**TlS (I4/mcm): tuning the lattice parameter a through the pressure**

Calculations with r2SCAN in GPAW 26.7.0 are used to find a pressure for TlS (I4/mcm). At that setting, the lattice parameter a should equal 7.53 Å within 0.03 Å. Only the settings 0, 2, 4 and 8 GPa can be computed. Values between them are not available.

The first setting is 0 GPa. It gives 7.86 Å. So far the result is too high. It is known that pressure usually shortens the lattice parameters. The search therefore moves to 4 GPa. The value there is 7.53 Å. The target of 7.53 Å is thus met. The search required two runs.